### Tuning the mean nearest-neighbour distance of InN (zinc blende) by shear strain between [110] and [001]

For InN (zinc blende), the shear strain between [110] and [001] is sought at which the mean nearest-neighbour distance equals 2.1542 Å to within 0.0009 Å. The calculations employ r2SCAN+D3(BJ) and were run in GPAW. The available settings are limited to 0, +2.25, +4.5 and +6.75 %, and calculations at intermediate values are not possible.

The initial run was made at 0 % and produced 2.1570 Å. The first run used the setting at one end of the range, and its value came out too high. That leaves only the settings on one side, so +2.25 % is tried next. It gives 2.1526 Å. No setting meets the tolerance. The neighbouring settings 0 % and +2.25 % give results on either side of the target of 2.1542 Å, but neither lies close enough to it. The closer of the two is +2.25 %, at 2.1526 Å. Linear interpolation between the two results places the target at approximately +1.4 %.